Target: a mean nearest-neighbour distance of 2.0348 Å (tolerance 0.0004 Å) for BaTi2PbO6 (Amm2), adjusted through the biaxial strain in the (001) plane. Method: PBE, SIESTA. Within this data set, the setting takes the values -1.5, -0.75, 0, +0.75 and +1.5 % only.

The initial calculation at −0.75 % yields 2.0383 Å.
The result is too high. The side of the next step is fixed by the fact that stretching a crystal usually moves its atoms apart, and the run at −1.5 % gave 2.0345 Å.
The result agrees with the target of 2.0348 Å within the tolerance, so no further runs were made.